### Finding the share of As replaced by P at which AlInAs2 (P-4m2) reaches a target volume per atom

Here the share of As replaced by P is varied until the volume per atom of AlInAs2 (P-4m2) comes to 24.4 Å³, allowing 0.1 Å³ either way. Each run is a MACE-MPA-0 calculation in MACE 0.3.16. The set of settings is fixed at 0, 25, 50, 75 and 100 %, and runs outside that set are not possible.

The first run, at 100 %, gives 23.5 Å³. The first run used a setting at one end of the range, and its value came out too low. That leaves only the settings on one side, so the next run uses 50 %. It gives 24.8 Å³. The linear estimate from the last two runs is about 65 %. The nearest setting I can use is 75 %, and it gives 24.1 Å³. No setting hits the target. The target of 24.4 Å³ lies between the results for 50 % and 75 %, which are neighbouring settings, but neither result is within tolerance. The closest is 75 %, with 24.1 Å³. A straight line between the two results reaches the target at about 64 %.